Of 9 crystals that contain sulfur, the aim was to identify one with an elastic constant C11 of 75.41 GPa, to within 1.00 GPa. The elastic constant C11 was obtained with Stillinger-Weber in LAMMPS, candidate by candidate. Before the search, the volume per atom of every candidate was available from earlier work, and these values were tabulated as follows.

| candidate | structure | volume per atom (Å³) |
|---|---|---|
| Hg3SeS2 | R3 | 26.080 |
| Cd5HgSeS5 | P31m | 25.337 |
| Cd4Te2SeS | R3m | 29.931 |
| Cd6Hg2Te6SeS | R3m | 31.888 |
| Hg4TeSeS2 | P-4m2 | 27.786 |
| Zn2HgSe2S | I-4m2 | 23.529 |
| Hg8SeS7 | P3m1 | 25.478 |
| Hg4TeS3 | P3m1 | 26.934 |
| Zn2SeS | P3m1 | 21.425 |

For crystals that contain sulfur, a larger volume per atom had mostly coincided with a lower elastic constant C11 in earlier results, so candidates were selected with this in mind.

Starting with Cd5HgSeS5, the elastic constant C11 was found to be 111.87 GPa. The result was too high. A candidate with a larger volume per atom was therefore chosen, Cd6Hg2Te6SeS at 31.888 Å³, and it gave 75.40 GPa. This was the crystal that had been sought, and the search ended there.